For SiGe7 (P-43m) we seek the biaxial strain in the (110) plane that brings its volume per atom to 22.578 Å³, allowing a tolerance of 0.070 Å³. The calculations are run with Tersoff in LAMMPS. We are restricted to the settings -2, -1, 0, +1 and +2 %, since runs are possible at these and at no others.

We begin at 0 % and obtain 22.277 Å³. It is known that stretching a crystal usually gives it more volume. With the present result too low, that points us towards +1 %, and the calculation there gives 22.621 Å³. This lies within the tolerance, so we are finished after two runs. If we interpolate between the calculated points, exactly 22.578 Å³ corresponds to about +0.88 %.